The target was a band gap of 2.44 eV, with a tolerance of 0.10 eV, and the candidates were 9 crystals that contain aluminium. Each run used DD-r2SCANH in VASP 6.6.1 and covered a single candidate. We took the crystal structures as previously relaxed with r2SCAN. The known mean atomic mass of each candidate is given below.

```
candidate       structure  mean atomic mass (u)
Al2O3                R-3c                 20.39
AlAgSiTe2Se2           C2                 82.30
AlGaInP3             Imm2                 50.74
Mg2AlCuS4           I-42m                 33.42
ScAl2GaN4            P2/m                 28.08
AlAs          zinc blende                 50.95
Al2S3              I4_1md                 30.03
Sc2AlInN4            Cmmm                 35.97
Al2InP3             I-4m2                 43.62
```

Earlier data on crystals that contain aluminium showed a higher mean atomic mass mostly paired with a smaller band gap. The next candidate was chosen with this in mind.

We began with AlAs and obtained 2.29 eV. The last value fell short of the target, so AlGaInP3, with its lower mean atomic mass of 50.74 u, was calculated next, giving 2.41 eV. The value was close enough to 2.44 eV, and the search stopped with this crystal.